I search 14 crystals of space group P6/mmm for a density of 7.26 g/cm³, within 0.30 g/cm³, calculating each candidate in turn with MACE-MPA-0 in MACE 0.3.16.

Below, each candidate is listed with its mean atomic mass, which I already have.

```
candidate,mean atomic mass (u)
ZrPt6Si6,110.0
LuCo4B,70.3
CrB2,24.5
HfBe5,37.3
AlB2,16.2
WB2,68.5
LuRu5,113.4
ZrP2,51.1
InCu2,80.6
CeZn5,77.8
SrZrRu6Si4,74.8
LuCo3B2,62.2
MoB2,39.2
KIn9Co2,99.2
```

I choose the next candidate using a trend seen earlier for crystals of space group P6/mmm: where the mean atomic mass is higher, the density is mostly higher as well.

1. The search begins with LuRu5. Its density is 11.32 g/cm³.
2. Too high, so I move to a lower mean atomic mass and pick LuCo4B (70.3 u). The result is 9.64 g/cm³.
3. That is too high, so I take a crystal with a lower mean atomic mass next: MoB2, whose mean atomic mass is 39.2 u. It gives 7.41 g/cm³.

So the answer is MoB2, with 7.41 g/cm³, reached after three runs.